The aim here is to find the strain along [110] under uniaxial stress at which Pa3Sb4 (I-43d) has a transverse strain of −0.154 %, within 0.030 %. The transverse strain was calculated with MACE-MPA-0 in MACE 0.3.16. Only the settings -1, -0.5, +0.5 and +1 % are accessible in these calculations.

Starting at −1 %, we obtain 0.298 %. Our value is too high. We know that a crystal that is stretched in one direction usually shrinks across it, so the next setting to try is +0.5 %, and it yields −0.144 %. This is within the tolerance, so the search is complete.